We look for a crystal with a band gap of 1.035 eV, allowing 0.090 eV. There are 11 candidates, all crystals of space group P4mm. The calculations use WC in GPAW, one candidate at a time. The structures come from an earlier relaxation with r2SCAN. The table below gives the known mean atomic mass of each candidate.

<table>
<tr><th>candidate</th><th>mean atomic mass (u)</th></tr>
<tr><td>TiTaCo3Ru3</td><td>88.60</td></tr>
<tr><td>SrHg2AsP</td><td>118.94</td></tr>
<tr><td>MgCdPb2O4</td><td>76.89</td></tr>
<tr><td>MgHfO3</td><td>50.16</td></tr>
<tr><td>TiCo3Ru3Mo</td><td>77.98</td></tr>
<tr><td>ZrTiSn2O6</td><td>47.25</td></tr>
<tr><td>MgTiO3</td><td>24.03</td></tr>
<tr><td>ZrTiPb2O6</td><td>64.95</td></tr>
<tr><td>MgZrO3</td><td>32.71</td></tr>
<tr><td>Ba2VSbN4</td><td>62.92</td></tr>
<tr><td>Hf3TiCN3</td><td>79.67</td></tr>
</table>

Among crystals of space group P4mm, earlier results link mean atomic mass and band gap. A higher mean atomic mass mostly means a smaller band gap. We pick candidates on that basis.

1. First candidate: MgHfO3. Result: 2.085 eV.
2. This is too high, so we need a higher mean atomic mass. MgCdPb2O4 has 76.89 u. Its result is 1.014 eV.

This crystal matches the target. The search ends.